Using GLLB-SC in GPAW, we looked for the pressure at which the minimum direct gap of HfTiO4 (P2_1/m) equals 4.950 eV to within 0.004 eV. These calculations start from structures that had already been relaxed with PBE. The calculations can only be carried out at 0, 1.5, 3 and 6 GPa, so the answer has to come from among these settings.

The search begins at 0 GPa, where the value is 4.936 eV. Since the extreme setting we began with gave a value that was too low, the search could only proceed in one direction. Running 3 GPa next gave 4.974 eV.

A straight line through the last two runs reaches the target at about 1.1 GPa. The nearest available setting is 1.5 GPa, and it gives 4.952 eV. That is close enough to the target of 4.950 eV, and no further runs are needed.

Here is the full list of runs from this page, kept in the order we ran them.

| pressure (GPa) | minimum direct gap (eV) |
|---|---|
| 0 | 4.936 |
| 3 | 4.974 |
| 1.5 | 4.952 |